**Search for a target substitution energy among point defects in crystals that contain osmium**

Among 12 point defects in crystals that contain osmium, one with a substitution energy of 1.585 eV within 0.100 eV is sought. Candidates are calculated one after another using PBEsol in VASP 6.6.1.

From earlier calculations, the candidates have the following values of change in volume per atom.

<table>
<tr><th>candidate</th><th>crystal structure</th><th>defect</th><th>change in volume (%)</th></tr>
<tr><td>LaOs4P12</td><td>Im-3</td><td>Sb-doped, cell of 34 atoms</td><td>2.081</td></tr>
<tr><td>YOs2</td><td>P6_3/mmc</td><td>Gd-doped, cell of 36 atoms</td><td>0.084</td></tr>
<tr><td>TaAlOs2</td><td>Heusler</td><td>Zn-doped, cell of 32 atoms</td><td>0.017</td></tr>
<tr><td>ZrOsP</td><td>P-62m</td><td>As-doped, cell of 27 atoms</td><td>0.977</td></tr>
<tr><td>SrCaOsH6</td><td>F-43m</td><td>Co-doped, cell of 36 atoms</td><td>-1.979</td></tr>
<tr><td>ScOs2</td><td>P6_3/mmc</td><td>Mg-doped, cell of 36 atoms</td><td>-0.173</td></tr>
<tr><td>OsSe2</td><td>Pa-3</td><td>Bi-doped, cell of 24 atoms</td><td>2.624</td></tr>
<tr><td>LaOs4As12</td><td>Im-3</td><td>Mo-doped, cell of 34 atoms</td><td>1.148</td></tr>
<tr><td>Li2NbOsO6</td><td>R-3</td><td>Bi-doped, cell of 40 atoms</td><td>2.260</td></tr>
<tr><td>OsO2</td><td>P4_2/mnm</td><td>N-doped, cell of 24 atoms</td><td>0.346</td></tr>
<tr><td>OsSb2</td><td>Pnnm</td><td>Ta-doped, cell of 24 atoms</td><td>1.883</td></tr>
<tr><td>LiAgOs2O6</td><td>R32</td><td>B-doped, cell of 40 atoms</td><td>1.311</td></tr>
</table>

For point defects in crystals that contain osmium, previous results show a higher substitution energy in most cases where the change in volume per atom is larger. This relation directs the search.

The initial calculation, for Bi-doped OsSe2, yields 2.243 eV. A result above the target calls for a crystal with a smaller change in volume per atom. The next candidate, Sb-doped LaOs4P12 (2.081 %), gives 1.547 eV. This meets the target: Sb-doped LaOs4P12 gives 1.547 eV. The search took two runs.